We want the density of Sc5InN6 (Cmmm) to come to 5.23 g/cm³, within 0.01 g/cm³, and ask which biaxial strain in the (001) plane achieves this. The answer comes from MACE-MPA-0 calculations in MACE. The choice is restricted to -3, -2, -1 and 0 %, since these are the only settings at which a run can be made.

At 0 %, the starting point, the result is 5.01 g/cm³. So far the value is too low. Physics gives a clear hint here: stretching a crystal usually lowers its density. Following that hint, we move to -2 % and obtain 5.16 g/cm³. Drawing a straight line through the last two results, we expect the target at roughly -2.9 %. We run at -3 %, the closest available setting, and obtain 5.23 g/cm³. This result lies within the tolerance, which completes the search.